### Selection of a crystal with a prescribed bulk modulus from crystals that contain indium

Calculations with SevenNet-0 in SevenNet 0.13.0 are used to find, among 15 crystals that contain indium, one whose bulk modulus equals 76 GPa within 5 GPa. One candidate is calculated at a time. Each candidate's mean nearest-neighbour distance has already been calculated. The values are given in the table below.

\begin{tabular}{lr}
\hline
candidate & mean nearest-neighbour distance (Å) \\
\hline
ScInO3 (R32) & 2.12 \\
Ga2In2SbP3 (Pm) & 2.48 \\
In4SbP3 (Amm2) & 2.61 \\
ScInN2 (C2) & 2.28 \\
AlIn2Cu3O6 (C2/m) & 1.92 \\
In5As3P2 (R3m) & 2.61 \\
Sc3In2N5 (C2/m) & 2.26 \\
Ga5InAs5P (P1) & 2.46 \\
AlGa2InSb4 (R3m) & 2.72 \\
ScInN2 (P-4m2) & 2.13 \\
ScAlIn2N4 (P3m1) & 2.06 \\
AlInCu2O4 (P-3m1) & 1.92 \\
InAs (zinc blende) & 2.68 \\
ScAlGaInS6 (R3) & 2.46 \\
ScInCu2O4 (C2/m) & 1.93 \\
\hline
\end{tabular}

The search draws on a tendency seen in earlier results for crystals that contain indium, where those with a larger mean nearest-neighbour distance mostly have a lower bulk modulus.

1. The search starts with In4SbP3, which gives 45 GPa.
2. This result is too low. A crystal with a smaller mean nearest-neighbour distance is therefore next. This is ScAlGaInS6, with a mean nearest-neighbour distance of 2.46 Å. It gives 77 GPa.

As the result falls within the tolerance, this crystal is the one the search was for.